Goal: find the strain along [110] under uniaxial stress at which the mean nearest-neighbour distance of NaF (rock salt) reaches 2.3002 Å, within 0.0010 Å. Calculations with PBEsol in GPAW answer this. The settings open to us are limited to -3, -2, -1 and 0 %.

First run at 0 % gives 2.3162 Å.

Stretching a crystal usually moves its atoms apart. With the current value too high, that points to -1 %, which gives 2.3092 Å.

By a straight line through the last two points, the target lies at about -2.3 %. The run at -2 %, the closest setting available, gives 2.3026 Å.

Moving further in the same direction, to -3 %, gives 2.2963 Å.

No available setting gives 2.3002 Å within the tolerance. Between the neighbours -3 % and -2 % it would be reached at about -2.4 %, judging by a straight line through their results. Closest run: -2 %, 2.3026 Å.